Identifying a crystal with a target mean nearest-neighbour distance among crystals of space group Cm that contain carbon

We sought, among 10 crystals of space group Cm that contain carbon, a crystal with a mean nearest-neighbour distance of 2.364 Å to within 0.030 Å. Candidates were calculated one after another with PBEsol using GPAW 26.7.0. The candidates and their previously known mean atomic mass are as follows.

\begin{tabular}{lr}
\hline
candidate & mean atomic mass (u) \\
\hline
Ge2Sn3C & 85.57 \\
YScC3N6 & 23.09 \\
Ge9C & 66.57 \\
TaSi2C3 & 45.53 \\
TiTa2NbC4 & 68.84 \\
GeC7 & 19.59 \\
SiGe8SnC2 & 62.65 \\
GePb2C & 124.76 \\
Si6GeC3 & 27.72 \\
SiGe6Sn4C & 79.23 \\
\hline
\end{tabular}

Earlier results for crystals of space group Cm that contain carbon show that those with a higher mean atomic mass mostly have a larger mean nearest-neighbour distance. This trend was used to guide the choice among the candidates. The calculation for TiTa2NbC4, taken first, gives 2.189 Å. Since the result is too low, Ge2Sn3C, whose mean atomic mass is higher at 85.57 u, was calculated next, giving 2.380 Å. As this value matches the target within the tolerance, the search ends with this crystal, after two runs in total.